The task is to find the strain along [110] under uniaxial stress at which Sr3Hf2O7 (I4/mmm) has a band gap of 3.678 eV, within 0.006 eV. Calculations with PBEsol, run in Quantum ESPRESSO, provide the answer. The available runs cover -2, -1, 0, +1 and +2 % and nothing in between.

The first run, at 0 %, gives 3.719 eV.

The result lies above the target, and one run cannot tell whether to raise or lower the setting. A second run at -1 % probes this and gives 3.737 eV.

Treating the change between the last two runs as linear, we expect the target near +2.3 %. The run at +2 %, the nearest available, gives 3.618 eV.

The results at 0 % and +2 % bracket the target. A run at +1 %, between them, yields 3.674 eV.

With the target reached within the tolerance, no further runs are needed. In total the search took four runs.